The question for TiGa2O5 (C2/c) is which strain along [010] under uniaxial stress gives a band gap of 2.45 eV within 0.01 eV. Runs with revTPSS in VASP settle it. All crystals entered the calculations in structures previously relaxed with PBE. Only the settings -0.8, 0, +0.8 and +1.6 % can be computed, and the search is restricted to them.

Starting from +0.8 %, the calculation returns 2.40 eV. Too low, but a single run does not tell us the direction. At -0.8 % the result is 2.49 eV. The straight line through the last two results meets the target at roughly -0.09 %. Running at the nearest setting, 0 %, gives 2.45 eV. With this, the target is met and the search is complete.